The density of crystals of two elements and the selection of a candidate

Which of 10 crystals of two elements has a density of 4.87 g/cm³, within 0.40 g/cm³, is settled here by calculating the candidates one after another with PBEsol in VASP. The mean atomic mass is already known for every candidate and is listed below.

| candidate | structure | mean atomic mass (u) |
|---|---|---|
| TiSe2 | Pbcn | 68.60 |
| LaSi2 | I4_1/amd | 65.03 |
| RhIr | Pmmm | 147.56 |
| YAl4 | Imma | 39.37 |
| HfRh | CsCl type | 140.70 |
| WBi2 | I4/mcm | 200.60 |
| VTe | Cmcm | 89.27 |
| Sc2Co | I4/mcm | 49.62 |
| Li3N | P6/mmm | 8.71 |
| PtRu7 | Fmm2 | 112.82 |

Among crystals of two elements, a higher mean atomic mass has mostly gone with a higher density in earlier results, and the choice of candidates follows this.

First, HfRh is calculated, giving a density of 13.93 g/cm³. Since the value is too high, a crystal with a lower mean atomic mass is chosen next. This is YAl4, with 39.37 u, and it gives 3.51 g/cm³. According to a linear estimate from the last two results, the target lies at a mean atomic mass of about 52.60 u. Among those left, Sc2Co is nearest (49.62 u) and gives 4.61 g/cm³. Since the result is close enough to the target of 4.87 g/cm³, this is the crystal sought, found after three runs.